Which of the crystals that contain niobium has the minimum direct gap we want

We look for a crystal with a minimum direct gap of 3.25 eV, within 0.09 eV, among 8 crystals that contain niobium, calculating one candidate after another with LDA in Elk 10.4.9. The structures used here come from an earlier relaxation with PBEsol, a different method from the one used for the values.

Each candidate comes with a known mean atomic mass, listed here:

| candidate | structure | mean atomic mass (u) |
|---|---|---|
| NaNbO3 | Amm2 | 32.78 |
| NaNbSe2 | P6_3/mmc | 68.46 |
| LiNbO3 | Amm2 | 29.57 |
| YNbO4 | P-4m2 | 40.97 |
| RbNbO3 | Amm2 | 45.27 |
| NbN | I4_1md | 53.46 |
| NaNbS2 | P6_3/mmc | 45.00 |
| TaNbN2 | Imm2 | 75.47 |

Previous results for crystals that contain niobium suggest a useful rule: where the mean atomic mass is higher, the minimum direct gap is mostly smaller. The search makes use of this.

The search opens with YNbO4, and the result is 2.08 eV. To bring the value up, the next choice has a lower mean atomic mass: LiNbO3, at 29.57 u, giving 3.26 eV. This is the crystal being sought, so the search ends here.